**Matching a wanted electron affinity within films that contain nitrogen**

Which of 11 films that contain nitrogen has an electron affinity of 4.666 eV, within 0.100 eV? I worked through them one at a time with optB86b-vdW calculations in VASP. The structures were relaxed beforehand with PBEsol, not with the method used for these values. The table below lists the band gap of every candidate, as known from earlier calculations.

```
candidate            crystal structure                    film  band gap (eV)
Zn7Al7P5S7N2(11-20)                  –  13 Å, N at the surface          1.732
AlGa2N3(11-20)                    P3m1                   9.5 Å          1.862
GaAgBrN(11-20)                     R3m                  10.0 Å          0.705
NaN3(100)                         C2/m                  14.8 Å          4.050
GaInAsN(11-20)                    P3m1                   7.5 Å          0.554
Ga2AsN(11-20)                     P3m1                   7.1 Å          0.588
BaCSNCl(010)                    P2_1/m                   9.1 Å          3.939
Ge2SiN4(010)                    P2_1/m                   7.6 Å          0.928
ScInN2(001)                   I4_1/amd                   9.1 Å          0.207
GaN(10-10)                    wurtzite                  11.0 Å          1.580
Ga3InN4(010)                        Cm                   8.2 Å          1.121
```

For films that contain nitrogen, earlier results show that those with a larger band gap mostly have a smaller electron affinity, so I used that to guide the choice.

I started with Ga2AsN(11-20), which gives 4.497 eV. To bring the value up, GaInAsN(11-20) is chosen for its smaller band gap (0.554 eV). Result: 4.644 eV. This is the one, and the search ends here.